Candidates from a set of 12 zinc-doped crystals are calculated in turn, with SevenNet-l3i5 in SevenNet, until one has a substitution energy within 0.20 eV of 1.18 eV. Values of the distance to the site's neighbours from earlier calculations are given below for all candidates.

```
candidate	crystal structure	defect	mean distance to neighbours (Å)
Al2O3	R-3c	Zn-doped, cell of 40 atoms	2.0837
InSb	zinc blende	Zn-doped, cell of 32 atoms	2.6664
AlCu2BS4	I-4	Zn-doped, cell of 32 atoms	2.3241
GaAs	I-4m2	Zn-doped, −3% biaxial strain in the (001) plane, cell of 32 atoms	2.4403
Al4Bi2O9	Pbam	Zn-doped, cell of 30 atoms	2.1020
InAgSe2	I-42d	Zn-doped, cell of 32 atoms	2.5432
Nb3Ga	Pm-3n	Zn-doped, cell of 32 atoms	2.9131
Ti2Ag	I4/mmm	Zn-doped, cell of 27 atoms	2.9181
BaSi2	Pnma	Zn-doped, cell of 48 atoms	2.5882
Al4Ga3P7	R3m	Zn-doped, cell of 42 atoms	2.3902
NaLiN2O6	R-3	Zn-doped, cell of 40 atoms	2.1404
CrNiAs	P-62m	Zn-doped, cell of 27 atoms	2.4585
```

The choice is guided by earlier results for zinc-doped crystals. In these, a larger distance to the site's neighbours mostly accompanies a lower substitution energy.

The search starts with Zn-doped InAgSe2, which gives -0.71 eV. This is too low, so a crystal with a smaller distance to the site's neighbours is next: Zn-doped AlCu2BS4, with 2.3241 Å. It gives 1.05 eV. This crystal is the one sought, and the search ends.